### Finding a crystal with a given elastic constant C13 among crystals of space group P-4m2 that contain sulfur

The search covers 12 crystals of space group P-4m2 that contain sulfur. Sought: an elastic constant C13 of 64 GPa within 2 GPa, calculated with MACE-MPA-0 in MACE, one candidate per run. Candidates and their formation energy from prior calculations:

| candidate | formation energy (eV/atom) |
|---|---|
| Ga3CuP2S2 | -0.50 |
| HfTiS4 | -1.12 |
| Al2CS | -0.60 |
| ZrSnS4 | -0.73 |
| TlCuS2 | -0.22 |
| HgPbS2 | -0.21 |
| ZnBeS2 | -0.91 |
| TiNbS4 | -0.80 |
| CdHgTeS | -0.33 |
| HfNbS4 | -0.95 |
| ZnHgTeS | -0.35 |
| Al3CuP2S2 | -0.70 |

Earlier results for crystals of space group P-4m2 that contain sulfur show that a higher formation energy mostly goes with a lower elastic constant C13. This guides the choice of the next candidate.

Starting with CdHgTeS, the elastic constant C13 comes out as 33 GPa. A lower formation energy should raise the result. Candidate ZnBeS2 (-0.91 eV/atom) gives 63 GPa. This crystal meets the target within tolerance, found after two runs. End of search.